Finding the share of In replaced by Al that gives GaIn3N4 (Pm) a chosen lattice parameter b

We want to find the share of In replaced by Al at which the lattice parameter b of GaIn3N4 (Pm) reaches 3.335 Å, within 0.020 Å. To answer this, we run PET-MAD-S 1.6 calculations in UPET 0.3.1. We are restricted here to a fixed set of settings, namely 0, 33.3, 66.7 and 100 %.

A first run at 66.7 % gives a value of 3.217 Å. Since the result is too low and one run does not show which way to move, a second run follows at 0 %. It yields 3.446 Å. Fitting a straight line to the last two points, we expect the target at roughly 32 %. The closest available choice, 33.3 %, yields 3.331 Å. This value is close enough to the target, so the search is finished.